Objective: an ionisation energy of 4.653 eV ± 0.010 eV for Ge2TeSe (single layer), reached by adjusting the biaxial strain in its plane. Method: LDA, run in GPAW 26.7.0. Relaxation of the structures had been done separately with r2SCAN+rVV10. No settings other than 0, +0.5, +1 and +2 % can be run.

The first run, at +2 %, gives 4.771 eV. With +0.5 %, the next run gives 4.583 eV. This follows from the first run, which used the outermost setting and returned a value that was too high, so only one side of the range was left to search. A straight line through the last two runs reaches the target at about +1.06 %. The nearest available setting, +1 %, gives 4.649 eV. This is within tolerance of the target, and the search ends.